Looking for the right change in volume per atom among point defects in crystals that contain arsenic

Using PBE in GPAW 26.7.0, we look for a crystal with a change in volume per atom of −0.614 %, within 0.100 %, among 13 point defects in crystals that contain arsenic. The candidates are calculated one by one. We start from the distance to the site's neighbours of each candidate, which earlier calculations provide. The values are collected below.

```json
[
  {"candidate": "Ga2In2AsP3", "crystal structure": "Pm", "defect": "25% Cd", "mean distance to neighbours (Å)": 2.555},
  {"candidate": "LiGaAsI", "crystal structure": "R3m", "defect": "14.3% Cd", "mean distance to neighbours (Å)": 2.832},
  {"candidate": "PdAs2", "crystal structure": "Pa-3", "defect": "12.5% S", "mean distance to neighbours (Å)": 2.499},
  {"candidate": "NaMnAs", "crystal structure": "P4/nmm", "defect": "Zn-doped, cell of 24 atoms", "mean distance to neighbours (Å)": 2.585},
  {"candidate": "AlGa4As5", "crystal structure": "R3m", "defect": "Sn-doped, cell of 40 atoms", "mean distance to neighbours (Å)": 2.649},
  {"candidate": "In5As2P3", "crystal structure": "Imm2", "defect": "10% Zn", "mean distance to neighbours (Å)": 2.465},
  {"candidate": "Ga3AlAs4", "crystal structure": "P3m1", "defect": "Hg-doped, cell of 32 atoms", "mean distance to neighbours (Å)": 2.629},
  {"candidate": "Ga3BiAs2", "crystal structure": "Cm", "defect": "25% Ge", "mean distance to neighbours (Å)": 2.478},
  {"candidate": "ZnGeAs2", "crystal structure": "I-42d", "defect": "S-doped, cell of 32 atoms", "mean distance to neighbours (Å)": 2.485},
  {"candidate": "Ta2Nb2AsP3", "crystal structure": "C2", "defect": "25% Hf", "mean distance to neighbours (Å)": 2.615},
  {"candidate": "InAs", "crystal structure": "zinc blende", "defect": "25% Ge", "mean distance to neighbours (Å)": 2.655},
  {"candidate": "AlGaInAs3", "crystal structure": "P3m1", "defect": "11.1% Zn", "mean distance to neighbours (Å)": 2.499},
  {"candidate": "Ga3InAs4", "crystal structure": "P-43m", "defect": "25% Si", "mean distance to neighbours (Å)": 2.492}
]
```

We pick candidates with one trend in mind. In earlier results for point defects in crystals that contain arsenic, a larger distance to the site's neighbours mostly came with a larger change in volume per atom.

1. For InAs with 25% Ge, our first candidate, the calculation gives 0.490 %.
2. That is too high, so the next candidate should have a smaller distance to the site's neighbours: Zn-doped NaMnAs, with 2.585 Å. It gives 0.693 %.
3. The result for Zn-doped NaMnAs is further off, although the rule of thumb said otherwise. This shows that the distance to the site's neighbours does not tell the whole story. We go on. Since we are above the target, we move to a smaller distance to the site's neighbours and try PdAs2 with 12.5% S, with a distance to the site's neighbours of 2.499 Å. This gives −0.559 %.

That meets the target of −0.614 % within the tolerance, so this is the crystal we wanted.